For GeSnSe4 (single layer), the minimum direct gap depends on the biaxial strain in its plane. Runs with LDA in VASP find the biaxial strain in its plane that gives 0.395 eV, within 0.006 eV. Calculations can be done at 0, +0.8, +1.6 and +2.4 % and at no other setting.

Start at 0 %. The run gives 0.312 eV.

The value from the first run is too low. That run used an extreme setting, so only one direction is left. We take +0.8 % next. The result is 0.356 eV.

A linear estimate from the last two runs gives about +1.51 %. The run is made at +1.6 %, the nearest setting. Result: 0.398 eV.

This is close enough. The search stops.